# Finding the thickness of a film with (111) faces that gives Nb (bcc) a desired mean nearest-neighbour distance

To find out which thickness of a film with (111) faces gives Nb (bcc) a mean nearest-neighbour distance of 2.6139 Å, within 0.0050 Å, we carry out a series of PBEsol calculations in GPAW. Calculations are available only at the following settings: 4.8, 5.7, 6.7 and 7.6 Å.

We begin at 7.6 Å and obtain 2.6684 Å. Starting at the limit of the range, the first run gave too high a value. The remaining settings all lie on one side of it. Of these, 5.7 Å comes next. Its run gives 2.6153 Å. This is within the tolerance, so the search ends here after two runs.